## The density of crystals of space group I-4m2 and a search for a set value

The task is to find, among 13 crystals of space group I-4m2, a crystal whose density is 5.345 g/cm³ within 0.100 g/cm³. Each candidate is calculated in turn with PET-OMAD-S, using UPET.

Each candidate comes with its mean atomic mass, which is already known:

| candidate | mean atomic mass (u) |
|---|---|
| ZrTaV4 | 79.32 |
| Ta3NbSi4C8 | 52.76 |
| Zn4BeTe5 | 90.85 |
| Al2GaSb2As | 73.69 |
| In2BBi2P | 114.90 |
| Be2HgTe2Se | 92.13 |
| NaLiPdH4 | 20.05 |
| Be2CdS3 | 37.77 |
| TiSiN | 29.99 |
| Cd3Se2S | 87.87 |
| BaMgGa3 | 74.16 |
| Zn2CdSe3 | 80.01 |
| ScInSe3 | 79.34 |

Guide for the search: in earlier results for crystals of space group I-4m2, a higher mean atomic mass mostly came with a higher density. The first candidate is Zn2CdSe3, with a density of 5.495 g/cm³. The value exceeds the target. A crystal with a lower mean atomic mass is next, ZrTaV4 with 79.32 u, and it gives 8.647 g/cm³. For ZrTaV4, the result lies further from the target than before. This shows that the mean atomic mass does not determine everything. Since the value is too high, NaLiPdH4 follows, its mean atomic mass being lower at 20.05 u. It yields 3.013 g/cm³. Linear estimate for the mean atomic mass: about 44.58 u. The nearest remaining candidate, Be2CdS3 at 37.77 u, gives 3.647 g/cm³. Too low, so we move to a higher mean atomic mass. For Al2GaSb2As, with 73.69 u, the result is 4.576 g/cm³. The result is too low. With a higher mean atomic mass of 74.16 u, BaMgGa3 is next and gives 5.340 g/cm³. This crystal is the one sought, and the search ends.